The question here is at which strain along [110] under uniaxial stress the transverse strain of Fe2PtRu (P4/mmm) reaches -0.19 %, within 0.04 %. Calculations with PET-OMat-S in UPET 0.3.1 are used to answer it. Calculations are available only at the following settings: -1.6, -0.8, +0.8 and +1.6 %.

At +1.6 %, the first run gives -0.41 %. The value so far is too low. Since a crystal that is stretched in one direction usually shrinks across it, the next setting to try is +0.8 %, which gives -0.20 %. The result lies within the tolerance of the target value, so no further runs are needed.